This search concerns 16 crystals of space group C2/m, of which one with a Young's modulus within 8.00 GPa of 41.85 GPa is to be found. Each candidate is evaluated separately in MACE 0.3.16 with MACE-MPA-0+D3(BJ).

For each candidate, the mean nearest-neighbour distance has been obtained in earlier calculations. These values are listed here.

\begin{tabular}{lr}
\hline
candidate & mean nearest-neighbour distance (Å) \\
\hline
Ca2MgHg3O6 & 2.07 \\
LaAlAg2O4 & 2.03 \\
Y2Sc9GaN12 & 2.22 \\
HfSn4S10 & 2.56 \\
K2LaScTe4 & 3.12 \\
Sc2AlAg3O6 & 2.01 \\
Sr2ZrSnO6 & 2.16 \\
LiBiBr4 & 2.78 \\
Li3AlGa2O6 & 1.98 \\
GaInS2 & 2.40 \\
LaAlCu2O4 & 1.91 \\
LaAlAu2O4 & 2.02 \\
ZrHf4S10 & 2.53 \\
TaPb2BiO6 & 2.15 \\
LaLuO3 & 2.25 \\
AlIn2Cu3O6 & 1.91 \\
\hline
\end{tabular}

Among crystals of space group C2/m, a larger mean nearest-neighbour distance has mostly been found together with a lower Young's modulus in earlier results, and the search is guided accordingly.

Y2Sc9GaN12 was calculated first and yielded 345.54 GPa. As the last result is too high, K2LaScTe4, with a larger mean nearest-neighbour distance (3.12 Å), was calculated next and gave 43.40 GPa. The target of 41.85 GPa is thereby met within the tolerance, and this crystal is identified as the one sought.